# Finding the strain along [100] under uniaxial stress that gives ZrSi2O6 (C2) the volume per atom we want

We want the strain along [100] under uniaxial stress at which the volume per atom of ZrSi2O6 (C2) reaches 16.35 Å³, within 0.01 Å³, and we find it with PBE calculations in VASP. The runs are limited to -2, -1, 0, +1 and +2 %, and nothing in between.

We start at +1 % and get 16.40 Å³. Right now we are too high. Here the physics helps: stretching a crystal usually gives it more volume. That points us to -1 %, which gives 16.30 Å³. We take a linear estimate through the last two runs: about 0.0 %. The nearest available setting, 0 %, gives 16.35 Å³. This one lands close enough to 16.35 Å³, inside the tolerance, and the search ends.